We look for the pressure at which AgAsSe2 (R-3m) has a density of 7.04 g/cm³, within 0.01 g/cm³. The runs use PBEsol in VASP. The available settings are 0, 0.5, 1, 1.5 and 2 GPa. No other settings can be run.

First run: 0 GPa, giving 6.87 g/cm³. The value so far is too low. Since pressure raises the density, the next setting is 0.5 GPa. It gives 6.92 g/cm³.

A straight line through the last two runs reaches the target near 1.70 GPa. The closest available setting is 1.5 GPa, which gives 7.00 g/cm³. From the last two runs, a straight line hits the target at roughly 2.00 GPa. At 2 GPa, the closest setting, the result is 7.04 g/cm³. This lies within the tolerance of the target. The search took four runs.

The runs appear below in the order in which they were done.

```
pressure (GPa)  density (g/cm³)
0                          6.87
0.5                        6.92
1.5                        7.00
2                          7.04
```